Adjusting the thickness of a film with (010) faces to set the band gap of Cd3HgTe4 (Cm)

We seek the thickness of a film with (010) faces at which Cd3HgTe4 (Cm) has a band gap of 1.7 eV, to within 0.1 eV, and determine it with LDA calculations in CP2K. Before these calculations were made, the structures were relaxed with PBEsol, a different method. Only a discrete set of settings can be examined here, namely 4.6, 6.9, 9.2 and 11.5 Å.

At 11.5 Å, the starting point, the result is 1.2 eV. A value that is too low at the very edge of the range leaves only one side to search. Of the settings on that side, 9.2 Å comes next. It gives 1.4 eV. We moved the right way, though not far enough, and so continue to 6.9 Å, which yields 1.7 eV. That is within the tolerance, and the search stops here.